At which strain along [1-100] under uniaxial stress does the mean nearest-neighbour distance of AlGa5As6 (P3m1) reach 2.4782 Å, within 0.0008 Å? Calculations with PBE in GPAW 26.7.0 are used to find out. For this, the options are -1.6, -0.8, 0, +0.8 and +1.6 %, with nothing outside that list.

The search opens with a run at 0 %. The result is 2.4926 Å. The value so far is too high. Since stretching a crystal usually moves its atoms apart, the next run uses -0.8 %, which gives 2.4858 Å. Using a straight line through the two latest runs, the estimate is about -1.69 %. The nearest setting available is -1.6 %. Result: 2.4781 Å. That is within tolerance of the target, so the search stops here after three runs.

The table that follows gathers the runs described above, listed in the order they were made.

| strain (%) | mean nearest-neighbour distance (Å) |
|---|---|
| 0 | 2.4926 |
| -0.8 | 2.4858 |
| -1.6 | 2.4781 |